Selection of a crystal by maximum zone-centre phonon frequency without LO shift from crystals of space group I-4m2

Which of 12 crystals of space group I-4m2 had a maximum zone-centre phonon frequency without LO shift of 451 cm⁻¹, to within 20 cm⁻¹, was determined by calculating one candidate at a time with GFN1-xTB in tblite 0.8.0.

The mean atomic mass was already known for every candidate, as listed below.

| candidate | mean atomic mass (u) |
|---|---|
| Si4Ge5Pb | 68.3 |
| Ge4Sn | 81.8 |
| Al3AsP2 | 36.3 |
| TaSi4Ge5 | 65.6 |
| AlGa4SbAs4 | 72.7 |
| AlGa2P3 | 43.2 |
| TiSi4C5 | 22.0 |
| Si9Sn | 37.1 |
| AlGa2AsP2 | 50.5 |
| In5As4N | 88.8 |
| Al5As2P3 | 37.8 |
| Si4SnC5 | 29.1 |

In earlier results for crystals of space group I-4m2, those with a higher mean atomic mass had mostly shown a lower maximum zone-centre phonon frequency without LO shift. The candidates were selected on this basis.

First, AlGa2AsP2 was calculated, giving 370 cm⁻¹. This was too low, so a crystal with a lower mean atomic mass came next: Al5As2P3, with 37.8 u. It gave 425 cm⁻¹. A linear estimate from the last two results placed the target near a mean atomic mass of 31.8 u. The closest remaining candidate was Si4SnC5, at 29.1 u, which gave 791 cm⁻¹. A straight line through the last two results put the target at a mean atomic mass of about 37.2 u. Of the remaining candidates, Si9Sn (37.1 u) came nearest and gave 457 cm⁻¹. This crystal was the one sought, and no further candidates were examined.